We want to know at what biaxial strain in the (001) plane the volume per atom of Mg2Sn (antifluorite) comes to 25.98 Å³, give or take 0.07 Å³. To find out, we run PBEsol in VASP 6.6.1. The available settings are -1.5, 0, +1.5 and +3 %. Nothing in between can be computed.

Starting at 0 %, we obtain 25.53 Å³.
The result so far is too low. Since stretching a crystal usually gives it more volume, the next run uses +1.5 %, which gives 26.01 Å³.
That is close enough to 25.98 Å³, and the search ends after two runs.